The question was which of 14 crystals of space group Cmmm had a transverse speed of sound of 4.02 km/s, within 0.08 km/s. We calculated the transverse speed of sound one candidate at a time, with PET-OMAD-S in UPET. For each candidate, the mean atomic mass was known in advance. The table gives it.

| candidate | mean atomic mass (u) |
|---|---|
| HfNb2Si3 | 75 |
| ScWO4 | 49 |
| CaCu2Pt3 | 125 |
| Cd2SnPbS4 | 85 |
| NbMo3 | 95 |
| IrWO4 | 73 |
| Al6CuRu5 | 61 |
| TaMo | 138 |
| Ti2NbRu3 | 82 |
| VWSi4 | 58 |
| AuRh3 | 126 |
| Nb8C5N | 58 |
| ScAlIn2N4 | 45 |
| TiAl3 | 32 |

Among crystals of space group Cmmm, a higher mean atomic mass had mostly gone with a lower transverse speed of sound in earlier results. We used this to choose. First came HfNb2Si3. Its transverse speed of sound was 2.65 km/s. That was too low. So a crystal with a lower mean atomic mass came next: TiAl3, with 32 u. It gave 4.03 km/s. That result lay within the tolerance. This was the crystal looked for, found after two runs.